This study seeks the strain along [0001] under uniaxial stress that brings the volume per atom of Mo2Se3S (P3m1) to 19.23 Å³, within 0.03 Å³, by means of PBE+D3(BJ) calculations with GPAW 26.7.0. Runs could be performed exclusively at 0, +1.2, +2.4 and +3.6 %, and no intermediate settings were considered.

An initial calculation at 0 % yields 19.03 Å³. The current value is too low. As stretching a crystal usually gives it more volume, the appropriate next setting is +2.4 %, for which the calculation returned 19.45 Å³. The straight line through the preceding two runs meets the target at roughly +1.1 %. At the nearest available setting, +1.2 %, the result is 19.24 Å³. The result agrees with the target of 19.23 Å³ within the tolerance, which concludes the search.